For GaAlAs2 (R3m) we set out to find the strain along [0001] under uniaxial stress at which its volume per atom reaches 23.183 Å³, within 0.030 Å³, by calculation with PBEsol in GPAW. Our runs are restricted to 0, +1.2, +2.4 and +3.6 %, which means any answer must come from among these points.

A first run at 0 % yielded 23.000 Å³. Since stretching a crystal usually gives it more volume, and the value found so far was too low, the search shifted to +1.2 %, where the result was 23.165 Å³. The result matches the target of 23.183 Å³ within the tolerance, and with two runs made the search was finished.